Which of the crystals of space group R3m has the required Debye temperature

Using tblite 0.8.0 at the GFN1-xTB level, we looked for a crystal among 9 crystals of space group R3m whose Debye temperature is 192 K, within 8 K, one calculation at a time. From earlier calculations, the candidates have the following mean nearest-neighbour distances:

| candidate | mean nearest-neighbour distance (Å) |
|---|---|
| B5As2P3 | 1.993 |
| In4As3P | 2.610 |
| AlIn4P5 | 2.523 |
| Al7As3P4 | 2.387 |
| In7As5P2 | 2.606 |
| In7As3P4 | 2.588 |
| NbSi3Ge3C | 2.151 |
| Al5As3P2 | 2.391 |
| Ga7As3P4 | 2.450 |

The choice is guided by earlier results for crystals of space group R3m: in these, a larger mean nearest-neighbour distance usually comes with a lower Debye temperature.

For Al5As3P2, the first candidate, the Debye temperature is 375 K. The result is above the target, so we moved to In7As5P2, whose mean nearest-neighbour distance is larger at 2.606 Å. It gives 194 K. So this is the one, and the search is complete after two runs.